# Finding the strain along [001] under uniaxial stress that gives CsSnIBr2 (Amm2) a chosen uniaxial stress

Our aim is a uniaxial stress of 0.21 GPa for CsSnIBr2 (Amm2), within 0.05 GPa, by choosing the strain along [001] under uniaxial stress. We find the right setting through PBE+D3(BJ) calculations done with CP2K. Calculations can be run only at the settings -2, -1, +1 and +2 %.

We begin at −1 %, which gives −0.23 GPa. The result is too low. Physics helps with the next choice here: more stretching needs more tensile stress. Following this, we move to +1 %, which gives 0.24 GPa.

The result is within the tolerance of the target value, so no further runs are needed. In total the search took two runs. By interpolation between the runs, the exact value 0.21 GPa corresponds to about +0.87 %.